At which pressure does the lattice parameter c of Ru3Mo2 (P3m1) reach 21.874 Å, within 0.020 Å? Calculations with r2SCAN in VASP answer this. Only the values 0, 4, 8 and 12 GPa can be sampled in the calculations.

We start at 0 GPa. The result is 22.087 Å. The value so far is too high. We know that pressure usually shortens the lattice parameters. The next run therefore used 4 GPa. It gave 21.997 Å. The last two runs, joined by a straight line, point to about 9.5 GPa. At 8 GPa, the nearest available setting, the result is 21.912 Å. Not far enough yet. Continuing in the same direction, the run at 12 GPa gives 21.832 Å. The results for 8 GPa and 12 GPa lie on either side of the target of 21.874 Å. These settings are neighbours. Neither is within the tolerance, so no setting fits. The nearest result is 21.912 Å, from 8 GPa. Between the two, a straight line reaches the target at about 9.9 GPa.